This search concerns ZnAg2SnS4 (I-42m) and its lattice parameter a. The target is 5.427 Å, with a tolerance of 0.009 Å. The setting to vary is the pressure, and the runs use PET-OMAD-S in UPET 0.3.1. The available settings are limited to 0, 1.5, 3, 4.5 and 6 GPa.

The first setting tried is 0 GPa. The calculation gives 5.472 Å. At this point the value is too high. The relevant fact is that pressure usually shortens the lattice parameters. This points to 1.5 GPa as the next setting. The run gives 5.421 Å. This value is close enough to 5.427 Å. The search ends after two runs.